To find where the effective hole mass of ZnSnO2 (P4mm) comes to 0.721 mₑ, within 0.040 mₑ, we vary the pressure and calculate each setting with LDA in SIESTA. Each candidate setting must come from this list: 0, 1.5, 3 and 4.5 GPa.

A first calculation at 0 GPa yields 1.526 mₑ. No setting lies past the first one, and that first run gives a value that is too high. The search therefore turns to the remaining side and tries 3 GPa, which produces 0.587 mₑ. Since the runs at 0 GPa and 3 GPa bracket the target, the next one goes to 1.5 GPa, which yields 0.811 mₑ. The target of 0.721 mₑ falls in the gap between neighbouring settings 1.5 GPa and 3 GPa, and both results miss it by more than the tolerance. The search therefore settles on the nearer one, 1.5 GPa, with 0.811 mₑ, and notes that a straight line between the two results meets the target at about 2.1 GPa.

Here are all the runs, in the order they were made.

| pressure (GPa) | hole mass (mₑ) |
|---|---|
| 0 | 1.526 |
| 3 | 0.587 |
| 1.5 | 0.811 |